The aim is to find which of 11 crystals of space group R-3m that contain copper has a degree of spin polarisation near the Fermi level of 46.81 %, within 2.00 %. The degree of spin polarisation near the Fermi level is calculated for one candidate at a time with PBEsol in Quantum ESPRESSO 7.5. The table below lists the mean nearest-neighbour distance of each candidate as obtained in earlier calculations.

| candidate | mean nearest-neighbour distance (Å) |
|---|---|
| CoCu4 | 2.4936 |
| CoCu2Ag | 2.5183 |
| CoCu5 | 2.3403 |
| CoCu3 | 2.4861 |
| FeCu | 2.4861 |
| MgCuO2 | 2.1007 |
| CoNiCu2 | 2.4667 |
| Co5Cu3 | 2.4719 |
| Mn3CuO4 | 2.1136 |
| NiCu3 | 2.4817 |
| Ti4FeCuIr2 | 2.5957 |

Among crystals of space group R-3m that contain copper, earlier calculations indicate that those with a larger mean nearest-neighbour distance generally have a lower degree of spin polarisation near the Fermi level, and the selection was made on this basis.

For the first candidate, CoNiCu2, the degree of spin polarisation near the Fermi level comes out as 51.49 %. Since the result is too high, CoCu4 is chosen next for its larger mean nearest-neighbour distance of 2.4936 Å. Its calculated value is 45.73 %. Its value lies within the tolerance, and it is thus the crystal sought.